### Finding the biaxial strain in the (001) plane that gives Nb4N3 (I4/mmm) a chosen density

Calculations with PBEsol in GPAW are used to find the biaxial strain in the (001) plane at which the density of Nb4N3 (I4/mmm) comes to 8.20 g/cm³, within 0.02 g/cm³. For this question the available settings are 0, +1, +2 and +3 %. No other values can be computed.

The first run, at 0 %, gives 8.46 g/cm³. Here the value is too high, and stretching a crystal usually lowers its density. This points to +1 % as the next setting, which yields 8.33 g/cm³. A straight line through the last two runs reaches the target at about +2.0 %. The nearest available setting is +2 %, which gives 8.21 g/cm³. The target, 8.20 g/cm³, is reached within the tolerance, so the search ends.